This search asks which of 8 crystals of space group Fm-3m that contain iron reaches a Fermi velocity of 2.52 ×10⁵ m/s, with a tolerance of 0.03 ×10⁵ m/s. The calculations use PBE in VASP and treat the candidates one by one.

Before we start, it helps to look at what earlier calculations tell us. The following table gives the volume per atom for each candidate.

```
candidate  volume per atom (Å³)
GaFe3                      11.9
Fe3Sn                      13.6
FeNi3                      11.2
Fe3Ge                      11.7
TaFe3                      12.8
NbFe3                      12.8
Fe3Pb                      14.5
FeCu3                      12.1
```

A helpful pattern comes from earlier results for crystals of space group Fm-3m that contain iron: when the volume per atom is larger, the Fermi velocity is mostly higher too. We use this to decide where to look.

The first candidate is NbFe3, and the calculation gives a Fermi velocity of 3.31 ×10⁵ m/s. The result is too high. Following our rule, we turn to FeNi3, which has a smaller volume per atom of 11.2 Å³, and obtain 2.50 ×10⁵ m/s. With this result we have found the crystal we were after, and no further calculations are needed. In total, the search for 2.52 ×10⁵ m/s took two runs.